Searching crystals of space group P6_3/mcm for a chosen density

Which of 12 crystals of space group P6_3/mcm has a density of 2.53 g/cm³, within 0.30 g/cm³? We calculate the density with PBE in VASP 6.6.1, one candidate at a time. We already know the mean atomic mass of every candidate, as the table shows.

```
candidate,mean atomic mass (u)
Ba3C,106
Ta5As6,123
La5Bi3,165
Sr6GaN5,55
Li2Se3C,44
Ta5N6,90
Mg5Hg3,90
Zr3Mo2Si3,69
Zr5Si3,68
Li2CO3,12
Zr5AlSb3,94
Nb5P6,59
```

Earlier results for crystals of space group P6_3/mcm show that those with a higher mean atomic mass mostly have a higher density. We use this to guide the choice.

Our first choice, Mg5Hg3, yields 6.77 g/cm³. The value is too high. Next comes Li2Se3C, whose mean atomic mass of 44 u is lower, and it gives 3.79 g/cm³. We fit a straight line to the last two results and read off a mean atomic mass of about 25 u. Next is Li2CO3, whose mean atomic mass of 12 u is closest. It gives 2.45 g/cm³. So this is the crystal we want. The search takes three runs in total.